## Tuning the density of BaHgO2 (R-3m) by biaxial strain in the (0001) plane

To pin down the biaxial strain in the (0001) plane at which BaHgO2 (R-3m) had a density of 6.46 g/cm³, within 0.01 g/cm³, a series of r2SCAN runs was made in VASP. Only a fixed set of settings was available for the simulations: -1.5, -1, -0.5 and 0 %.

Starting at 0 %, the calculation returned 6.42 g/cm³.

With the current value too low, the search drew on a basic fact: stretching a crystal usually lowers its density. Following it, the next run was made at -0.5 % and gave 6.46 g/cm³.

That was close enough to 6.46 g/cm³, and the search ended after two runs.